Tuning the mean nearest-neighbour distance of LaSc2GaO6 (R3) by biaxial strain in the (10-10) plane

The aim is the biaxial strain in the (10-10) plane at which LaSc2GaO6 (R3) has a mean nearest-neighbour distance of 2.041 Å, within 0.002 Å. Runs with PBE in the unnamed plane-wave code are used to find it. The available settings are limited to -3.6, -2.4, -1.2 and 0 %.

The first run, at −1.2 %, gives 2.055 Å. So far the value was too high. The next setting, −3.6 %, lies on the side indicated by the fact that stretching a crystal usually moves its atoms apart. Its result was 2.031 Å. By a straight line through the two latest values, the target lies at about −2.6 %. At −2.4 %, the nearest setting, the result is 2.042 Å. This meets the target of 2.041 Å within the tolerance, and the search stops after three runs.